For CaF2 (fluorite), we search for the biaxial strain in the (001) plane that yields a band gap of 7.0 eV, allowing a deviation of 0.1 eV. Each trial is a calculation with PBEsol in GPAW 26.7.0. In answering it, we can draw only on calculations at 0, +1.5, +3 and +4.5 %, the settings at which runs are possible.

The first run, at +3 %, gives 6.8 eV. So far the value is below the target. To learn which way to go, we make a second run at 0 %, and it returns 7.2 eV. If the last two results are joined by a straight line, the target falls at about +1.5 %. The closest setting on offer is +1.5 %, which gives 7.0 eV. This meets the target of 7.0 eV within the tolerance, and so the search is finished.